### Tuning the volume per atom of MgSnS2 (P4mm) through the pressure

In this section I look for the pressure that brings the volume per atom of MgSnS2 (P4mm) to 24.497 Å³, within 0.200 Å³, with calculations done in Quantum ESPRESSO 7.5 at the rev-vdW-DF2 level. Only the settings 0, 1, 2 and 4 GPa were available for the runs.

The search begins at 2 GPa, where the result is 22.769 Å³. Physics gives a clear hint here: pressure lowers the volume per atom. With the value too low, the next setting to try was 1 GPa, and it produced 23.564 Å³. From a linear estimate based on the last two runs, the target should be reached at about -0.2 GPa. Running at the nearest available setting, 0 GPa, gives 24.632 Å³. Since this result lies within the tolerance, the search was complete after three runs.